# Search over biaxial strain in the (11-20) plane for a target density of La2MgWO6 (R-3)

This section determines the biaxial strain in the (11-20) plane for which La2MgWO6 (R-3) has a density of 7.35 g/cm³, with a tolerance of 0.01 g/cm³. The calculations were done with UPET at the PET-OMat-S level. Runs are limited to 0, +1.2, +2.4 and +3.6 %.

The search starts at 0 %, with a result of 7.40 g/cm³. The current result is too high. Since stretching a crystal usually lowers its density, the next run uses +1.2 %, on the side this indicates. It gives 7.35 g/cm³. The result is within the tolerance, so no further runs are needed. Total: two runs.